## Selecting among crystals that contain gallium a crystal with a chosen minimum direct gap

We wish to identify which of 9 crystals that contain gallium comes within 0.1 eV of a minimum direct gap of 1.1 eV. Each candidate is calculated separately in VASP with r2SCAN+D3(BJ). We start from earlier calculations, which provide the volume per atom of each candidate. The following table summarizes them.

| candidate | volume per atom (Å³) |
|---|---|
| Ga2AsP (P3m1) | 21.17 |
| GaAlAs2 (Cm) | 22.51 |
| ZnGa2S4 (R-3m) | 20.01 |
| GaN (wurtzite) | 11.34 |
| Ga2TeSe (P-3m1) | 27.45 |
| AlGa4As4N (I-4m2) | 19.82 |
| GaInTeSe (P-6m2) | 30.04 |
| AlGaIn2As4 (Pmm2) | 25.15 |
| GaH2N (P3m1) | 10.16 |

Earlier results for crystals that contain gallium show that those with a larger volume per atom mostly have a smaller minimum direct gap. We use this trend to guide our choice. We begin with GaInTeSe. Its minimum direct gap comes out as 0.7 eV. We are below the target, so we look for a smaller volume per atom. The choice falls on AlGaIn2As4, with 25.15 Å³, which gives 0.8 eV. From a straight line through the last two results we estimate a volume per atom of about 10.48 Å³. The best match among the remaining crystals is GaH2N (10.16 Å³), for which we find 3.9 eV. If we draw a straight line through the last two results, we expect the target near a volume per atom of 23.70 Å³. The closest remaining crystal is GaAlAs2 (22.51 Å³), which yields 1.5 eV. After four runs, the search can be brought to a close. The results so far, read together with the guiding rule, place the volume per atom of the wanted crystal between 22.51 Å³ and 25.15 Å³. None of the candidates not yet tried lies in this interval. The nearest value obtained was that of AlGaIn2As4, at 0.8 eV.